### Locating the pressure at which ZrCo2Si2 (I4/mmm) reaches the wanted Young's modulus

At which pressure does the Young's modulus of ZrCo2Si2 (I4/mmm) come to 330.88 GPa, within 4.00 GPa? We answer this with PET-OMAD-S runs in UPET 0.3.1. The only settings we can calculate are 0, 5, 10, 15 and 20 GPa.

At 0 GPa the calculation returns 267.77 GPa. Since the first run already uses an extreme setting and its value is too low, the search can only move one way. 10 GPa is next and gives 310.01 GPa.

From the last two runs a straight line gives roughly 14.9 GPa. We take 15 GPa as the nearest setting. Result: 330.29 GPa. We stop at 15 GPa, where the value of 330.29 GPa meets the target. The search uses three runs.